Search over biaxial strain in the (001) plane for a chosen in-plane stress of Zn2Hg2Te3Se (Pm)

At which biaxial strain in the (001) plane does the in-plane stress of Zn2Hg2Te3Se (Pm) come to 0.862 GPa, within 0.200 GPa? The search answers this with PBE calculations in GPAW. Calculations are available only at -2, -1, +1 and +2 %.

At +2 %, the first run gives 1.452 GPa.

A result that is too high calls for a change of setting. The change is chosen because more stretching needs more tensile stress. +1 % is taken next. It yields 0.749 GPa. This is within the tolerance. The search ends here.